# Searching among crystals of two elements for a wanted Debye temperature

This section searches 11 crystals of two elements for one with a Debye temperature of 1293.3 K. A deviation of 30.0 K is allowed. Each candidate is calculated separately with GFN1-xTB in tblite 0.8.0.

The mean atomic mass is already known for every candidate. It is listed in the table below.

```
candidate	structure	mean atomic mass (u)
Si5Sn	I-4m2	43.19
SiSn	Imm2	73.40
SiC3	Imm2	16.03
CoSi	P2_13	43.51
SiSn	P-3m1	73.40
Si7Ge5	P3m1	46.65
TiS2	Pa-3	37.33
AlP	wurtzite	28.98
Si7Sn	Amm2	39.41
Si3Sn5	P3m1	84.73
BP	wurtzite	20.89
```

Earlier results for crystals of two elements show a trend. Those with a higher mean atomic mass mostly have a lower Debye temperature. We use this to guide the choice.

The first candidate is SiSn (Imm2). Its Debye temperature comes out as 229.0 K.

The result falls short of the target. The next crystal needs a lower mean atomic mass. SiC3 fits this with 16.03 u. Its result is 1310.3 K.

The result lies within the tolerance. This crystal is the answer, found after two runs.